Calculations with PBE in VASP are used to find out at which strain along [0001] under uniaxial stress the mean nearest-neighbour distance of Hf2NbO6 (P-3m1) equals 2.1638 Å, to within 0.0020 Å. No run can be made at settings other than -3.6, -2.4, -1.2 and 0 %.

The starting point is 0 %, and the result there is 2.1815 Å. The current result is too high. Since stretching a crystal usually moves its atoms apart, the next setting is chosen on the side that corrects this, which is -2.4 %. It gives 2.1638 Å. This result is within the tolerance, so the search ends here.